Question: at which biaxial strain in the (001) plane does the band gap of Ca3WO6 (P2_1/c) reach 3.126 eV, within 0.007 eV? Answered with PBE calculations in CP2K. Only the settings -0.8, 0, +0.8 and +1.6 % are open for runs.

Starting at +1.6 %, the result is 3.039 eV. With the first run at one end of the range and its value too low, there is only one direction left to search. +0.8 % comes next and yields 3.075 eV. Drawing a straight line through the last two results gives about -0.33 %. 0 % is the nearest setting and yields 3.113 eV. The last step moved toward the target but fell short, so -0.8 % is next. It gives 3.150 eV. Result of the search: no suitable setting. The neighbouring settings -0.8 % and 0 % give results on either side of 3.126 eV, both outside the tolerance. 0 % comes closest, with 3.113 eV. On a straight line between the two results, 3.126 eV is reached at about -0.28 %.